The question in this part is which of 11 sheets that contain palladium has an energy above the bulk of 1.058 J/m², within 0.009 J/m², where the energy above the bulk is calculated for one candidate at a time with PBE+D3(BJ) in GPAW. The following table summarises the mean nearest-neighbour distance of each candidate as known from earlier calculations.

| candidate | form | mean nearest-neighbour distance (Å) |
|---|---|---|
| PdBi2 | 4 layers | 2.9653 |
| Ta2PdSeS5 | single layer | 2.4214 |
| Ta2PdS6 | 2 layers | 2.4066 |
| TaNbPdSe6 | 2 layers | 2.5325 |
| TaNbPdS6 | single layer | 2.4068 |
| Ta2PdSe6 | 2 layers | 2.5328 |
| TiPdMoS6 | 2 layers | 2.3827 |
| Ta2PdBr3N3 | single layer | 2.1444 |
| Pd3P2S8 | 3 layers | 2.1179 |
| Ta2PdSe3S3 | 2 layers | 2.4554 |
| PdPtS4 | 2 layers | 2.3869 |

Earlier results for sheets that contain palladium show that those with a larger mean nearest-neighbour distance mostly also have a higher energy above the bulk, and this trend was used to guide the choice of candidates. Starting with TiPdMoS6, the energy above the bulk comes out as 0.594 J/m². The value is below the target, so the search moves to a candidate with a larger mean nearest-neighbour distance. This is PdBi2, whose mean nearest-neighbour distance is 2.9653 Å, and it gives 1.063 J/m². Since this result lies within the tolerance, this crystal is the one being looked for, and the search was complete after two runs.